For Au (bcc), the lattice parameter a is to reach 3.224 Å, within 0.008 Å. The share of Au replaced by W needed for this is found with RPBE calculations in GPAW 26.7.0. Values can be obtained at 0, 25, 50, 75 and 100 %, but not in between.

The search starts at 0 %. This gives 3.348 Å. Too high a result at the end of the range leaves only one direction open. The first run gave such a result. The next run therefore uses 50 %. It yields 3.253 Å. By a linear estimate from the last two runs, the target lies at about 65 %. The next run is at 75 %, the closest setting. It gives 3.229 Å. The target is met at 75 %, with 3.229 Å. In total, three runs were made.